This section finds the share of S replaced by Se giving Cd2HgS3 (P3m1) a lattice parameter a of 4.13 Å, within 0.01 Å, using PBEsol calculations in the unnamed code. The data set contains runs at 0, 16.7, 66.7, 83.3 and 100 % and at no other settings.

The first run, at 83.3 %, gives 4.28 Å. The value is above the target, and the direction of change is not yet known. A second run at 100 % gives 4.31 Å.

The previous change increased the deviation. A run at 66.7 %, in the opposite direction, gives 4.25 Å. The last two runs, joined by a straight line, give an estimate of 0 %. At 0 %, the nearest setting available, the result is 4.13 Å. That lies within the tolerance, so no further runs are made.

Table of runs, in the order performed:

| share replaced (%) | a (Å) |
|---|---|
| 83.3 | 4.28 |
| 100 | 4.31 |
| 66.7 | 4.25 |
| 0 | 4.13 |